Calculations with GLLB-SC in GPAW determine the pressure that brings the minimum direct gap of BaTiO3 (R3m) to 4.02 eV within 0.02 eV. Geometries come from a relaxation with PBEsol. Of all settings, only 0, 2.5, 5 and 7.5 GPa can be used for runs.

Starting at 2.5 GPa, the result is 4.31 eV.
The result is too high, but a single run does not give the direction. At 0 GPa: 4.48 eV.
A straight line through the last two runs reaches the target at about 6.8 GPa. The nearest available setting, 7.5 GPa, gives 4.03 eV.
That matches 4.02 eV within tolerance, and the search stops here, after three runs.